We sought the share of P replaced by As at which the volume per atom of GaAlP2 (P-4m2) reaches 20.884 Å³, within 0.100 Å³. The volume per atom was calculated with PBEsol in VASP. Only 0, 25, 50, 75 and 100 % are available as settings for the runs.

The run at 100 % gives 22.816 Å³.
Since the first run used an extreme setting and came out too high, the search could only continue in one direction. 75 % was next and gave 22.144 Å³.
The linear estimate is 28 %. The nearest setting we can use is 25 %. It gives 20.881 Å³.
The target was 20.884 Å³, and this result is within the tolerance. The search ended after three runs.